We wanted to find the strain along [001] under uniaxial stress at which Si2GeSnO8 (Pm) had a band gap of 3.12 eV, give or take 0.01 eV. For that we ran r2SCAN in VASP. Only the settings 0, +0.8, +1.6 and +2.4 % are admissible for the calculations.

We opened with a run at 0 %. It returned 3.15 eV.

That first run, at the outermost setting, gave a value that was too high. Nothing lay past it, so we went the other way to +1.6 %, and the result was 3.09 eV.

Joining the last two results with a straight line pointed to about +0.80 % for the target. The run at +0.8 %, the nearest available setting, gave 3.12 eV.

This result was close enough to the target of 3.12 eV, and the search ended after three runs.